The task is to find the biaxial strain in its plane that gives YCl (single layer) a film height of 6.139 Å, to within 0.009 Å. The runs use rSCAN in GPAW. Calculations are available only at the following settings: -1.2, 0, +1.2 and +2.4 %.

A first calculation at -1.2 % yields 6.323 Å.

Starting at an extreme setting gave a value above the target. The remaining candidates therefore all lie on one side, and +1.2 % is tried next. The result is 6.204 Å.

The last two runs, joined by a straight line, point to about +2.5 %. The run at +2.4 %, the nearest setting, gives 6.141 Å.

Here the result meets the tolerance, and the search ends.

All runs from this section are collected in the following table in the order they were carried out.

```
strain (%)  height (Å)
-1.2             6.323
1.2              6.204
2.4              6.141
```